Runs with r2SCAN in VASP 6.6.1 were carried out on Si3Ge (C2/m) to find the pressure that gives a lattice parameter a of 12.75 Å, within 0.01 Å. Only the settings 0, 1, 2, 3 and 4 GPa are available for the runs.

A first run was made at 0 GPa, giving 12.88 Å. It is known that pressure usually shortens the lattice parameters. As the current value is too high, 2 GPa is chosen for the next run, and a value of 12.79 Å is obtained. A linear estimate from the last two runs places the target near 2.9 GPa. The closest available setting is 3 GPa, where 12.75 Å was obtained. As the target is reached within the tolerance, the search is stopped. Three runs were made in all.

The table below lists every run described above, in chronological order.

```
pressure (GPa)  a (Å)
0               12.88
2               12.79
3               12.75
```